Here is our question. At which pressure does the band gap of Ti2SiPb3O9 (P4/mmm) reach 1.114 eV, within 0.004 eV? We answer it with PBEsol calculations in SIESTA. Keep in mind that only a few settings are available. They are 0, 2.5, 5, 7.5 and 10 GPa.

We begin at 0 GPa. The first run gives 1.135 eV. The first run sat at one end of the range of settings, and its result came out too high. That leaves settings on one side only. The next run, at 2.5 GPa, gives 1.113 eV. This is within the tolerance. So the search stops here.